For NbC (rock salt), the biaxial strain in the (111) plane giving a mean nearest-neighbour distance of 2.2399 Å within 0.0020 Å is sought by calculation (MACE-MPA-0, MACE 0.3.16). Settings that can be run are limited to -4.5, -3, -1.5 and 0 %.

Initial setting 0 %. Result: 2.2511 Å. The value is too high. Stretching a crystal usually moves its atoms apart, so the search moves to -3 %, which gives 2.2296 Å.

Straight-line estimate: -1.6 %. Next run at the nearest available setting, -1.5 %. Result 2.2397 Å. The target was 2.2399 Å, and this result is within tolerance. Done.

All runs described above are listed below in the order they were made.

```json
[
  {"strain (%)": 0, "mean nearest-neighbour distance (Å)": 2.2511},
  {"strain (%)": -3, "mean nearest-neighbour distance (Å)": 2.2296},
  {"strain (%)": -1.5, "mean nearest-neighbour distance (Å)": 2.2397}
]
```